For ThLaW2B8 (Amm2), we seek the biaxial strain in the (001) plane that brings the density to 10.009 g/cm³, allowing a deviation of 0.020 g/cm³. The values come from unnamed-code calculations with r2SCAN. Calculations are available at -1.5, -0.75, 0, +0.75 and +1.5 % and at no other settings.

The first run, at 0 %, gives 9.957 g/cm³. With the current result too low, the next step follows from the fact that stretching a crystal usually lowers its density. That step is -1.5 %, and its value is 10.186 g/cm³. At -0.75 %, between -1.5 % and 0 %, whose results enclose the target, the calculation gives 10.070 g/cm³. Between -0.75 % and 0 %, two adjacent settings, the target of 10.009 g/cm³ is passed, but both results miss it by more than the tolerance. Of these, 0 % comes nearest, at 9.957 g/cm³. Linear interpolation places the target at about -0.35 %.

Gathered here, in the order of their execution, are all the runs described in this section.

| strain (%) | density (g/cm³) |
|---|---|
| 0 | 9.957 |
| -1.5 | 10.186 |
| -0.75 | 10.070 |